The aim is to identify which of 12 films that contain indium has a surface energy of 0.491 J/m², within 0.030 J/m². The surface energy is calculated for one candidate at a time with PBEsol in the unnamed code.

The following values of mean nearest-neighbour distance were taken from earlier calculations on the candidates.

| candidate | crystal structure | film | mean nearest-neighbour distance (Å) |
|---|---|---|---|
| InCuO2(11-20) | R-3m | 6.6 Å | 1.8894 |
| AlGaIn2Sb4(11-20) | P3m1 | 6.7 Å | 2.7064 |
| In3AsP2(11-20) | P3m1 | 6.3 Å | 2.5467 |
| GaInSb2(100) | Pmn2_1 | 6.7 Å | 2.6913 |
| Ga2In2BiP3(010) | Cm | 10.2 Å | 2.4484 |
| In4Te3(10-11) | R-3m | 11.1 Å | 2.9847 |
| InN(10-10) | wurtzite | 6.1 Å | 2.0680 |
| Li4InAg2Bi(11-20) | R3m | 7.0 Å | 2.7007 |
| InAgSn(010) | Amm2 | 5.2 Å | 2.9154 |
| InHgPSe(11-20) | R3m | 8.4 Å | 2.5111 |
| AlIn2BN4(100) | I-4 | 4.6 Å | 1.7515 |
| In2SbAs(11-20) | R3m | 8.9 Å | 2.6927 |

Among films that contain indium, a larger mean nearest-neighbour distance has mostly been found together with a lower surface energy in earlier results, and the search is guided accordingly.

The search begins with InHgPSe(11-20), giving 0.409 J/m².

As the last result is too low, InN(10-10), with a smaller mean nearest-neighbour distance (2.0680 Å), was calculated next and gave 1.273 J/m².

Joining the last two results by a straight line, the target corresponds to a mean nearest-neighbour distance of approximately 2.4690 Å. The calculation for Ga2In2BiP3(010), the nearest remaining candidate at 2.4484 Å, gave 0.476 J/m².

This is within the tolerance of the target, so this crystal is the one sought, and the search was ended after three runs.